Here we look for a crystal with an elastic constant C11 of 138.62 GPa, within 10.00 GPa, among 14 crystals that contain germanium. One candidate at a time is calculated with PBE using the unnamed code. Earlier calculations give the formation energy of each candidate, listed in the table below.

| candidate | structure | formation energy (eV/atom) |
|---|---|---|
| Na2CdGe | F-43m | -0.10 |
| HfGeO4 | I4_1md | -2.43 |
| TiNiGe | half-Heusler | -0.69 |
| Pt2SiGe | P4/mmm | -0.15 |
| La3ScGe3 | P-6m2 | -0.72 |
| GeO2 | rutile | -1.58 |
| WGe2 | I4/mmm | 0.07 |
| ZnIn2GeO6 | P-6m2 | -1.40 |
| MoSiGe | I4mm | -0.29 |
| Si4GeSn | P3m1 | 0.11 |
| Ge11Sn | P3m1 | 0.04 |
| GeSn4C3 | P-43m | 0.79 |
| Si3Ge3N8 | P-6 | -0.52 |
| Hf2SiGeO8 | I-4 | -2.79 |

Earlier results for crystals that contain germanium show that those with a higher formation energy mostly have a lower elastic constant C11. We can use this to guide the choice.

We begin with GeO2. Its calculated elastic constant C11 is 258.23 GPa. The value lies above the target. A crystal with a higher formation energy is therefore next: Si3Ge3N8, whose formation energy is -0.52 eV/atom. It gives 332.10 GPa. Contrary to expectation, Si3Ge3N8 moved the result away from the target. The formation energy alone does not decide the outcome, and the search goes on. Because the result is too high, we choose Si4GeSn, whose formation energy of 0.11 eV/atom is higher. Its result is 140.27 GPa. This is the crystal we were looking for, so the search is finished.